The question is which pressure brings the volume per atom of CeO2 (fluorite) to 13.23 Å³, within 0.03 Å³. Calculations with r2SCAN in the unnamed code answer it. Runs are possible only at -2, -1, 0, 0.9, 2.1, 4.5, 9, 15, 22.5 and 30 GPa.

The search starts at 9 GPa. The result is 12.84 Å³. The value so far is too low. It is known that pressure lowers the volume per atom. This points to 0 GPa. The run there gave 13.40 Å³. A straight line through the last two runs reaches the target near 2.73 GPa. The nearest available setting is 2.1 GPa. It gives 13.25 Å³. The value falls inside the tolerance. The search took three runs in all.